Goal: among 9 crystals of space group P-6m2 that contain fluorine, find one with an effective electron mass of 0.54 mₑ (tolerance 0.01 mₑ). Each candidate is calculated separately in VASP at the r2SCAN level.

Each candidate already has a calculated band gap. These are:

| candidate | band gap (eV) |
|---|---|
| RbCdCO3F | 2.38 |
| RbZnCO3F | 1.68 |
| NaZnCO3F | 2.80 |
| RbCaCO3F | 4.96 |
| RbSrCO3F | 4.75 |
| KSrGeO3F | 3.26 |
| NaCdCO3F | 2.88 |
| KZnCO3F | 2.08 |
| KSrCO3F | 4.71 |

Earlier results for crystals of space group P-6m2 that contain fluorine show that those with a larger band gap mostly have a larger effective electron mass. This guides the choice.

For NaCdCO3F, taken first, the effective electron mass is 0.45 mₑ. To bring the value up, KSrCO3F is chosen (band gap 4.71 eV, larger). Result: 0.61 mₑ. To bring the value down, KSrGeO3F is chosen (band gap 3.26 eV, smaller). Result: 0.55 mₑ. Close enough to 0.54 mₑ, so this crystal is the answer. Stopped after three runs.